### A worked search: matching a target volume per atom among crystals of space group P3m1 that contain selenium

The task is to pick, from 11 crystals of space group P3m1 that contain selenium, the one whose volume per atom is 25.68 Å³ within 0.30 Å³. We work through the candidates one by one, using r2SCAN+D4 in VASP 6.6.1.

Each candidate's mean atomic mass is known in advance and appears in the table.

| candidate | mean atomic mass (u) |
|---|---|
| ZnCdSe2 | 83.9 |
| In4Se3S | 91.0 |
| Al4TeSeS2 | 47.3 |
| Hg4Te3Se | 158.0 |
| Ga4TeSeS2 | 68.7 |
| In4TeSeS2 | 91.2 |
| Si4Se7S | 58.1 |
| MgHgSe2 | 95.7 |
| MgZn3Se4 | 67.0 |
| GaIn3Se4 | 91.3 |
| Hg2SeS | 128.1 |

Among crystals of space group P3m1 that contain selenium, earlier results show that the volume per atom is mostly larger when the mean atomic mass is higher. This guides our choice of candidate.

The first candidate is In4TeSeS2, and its volume per atom comes out as 29.68 Å³. Too high. The next candidate should have a lower mean atomic mass, so we take Al4TeSeS2, at 47.3 u, and get 24.88 Å³. If the mean atomic mass and the result were linked by a straight line, the target would sit at about 54.6 u. We choose Si4Se7S, whose mean atomic mass of 58.1 u is closest, and get 21.32 Å³. With Si4Se7S, the search moved away from the target despite the rule of thumb. The mean atomic mass does not decide everything, and we continue. To bring the value up toward the target, we try ZnCdSe2, with a higher mean atomic mass of 83.9 u. The result is 25.48 Å³. This crystal matches the target closely enough, and the search is complete.